For KC (Immm), the band gap should come to 2.78 eV, within 0.01 eV, and the task is to find the thickness of a film with (100) faces that does this. Calculations are made with PBE+D3(BJ) in VASP. All structures had first been relaxed using PBEsol. The calculations can be set up at 4.7, 7, 9.3 and 11.7 Å, and at no other settings.

First run: at 4.7 Å, the value is 2.71 eV. The value from the first run, taken at an end of the range, was too low. The settings left to try all lie on the same side of it. Of these, 7 Å is next, with a result of 2.78 eV. This lies within the tolerance of the target, so the search ends here.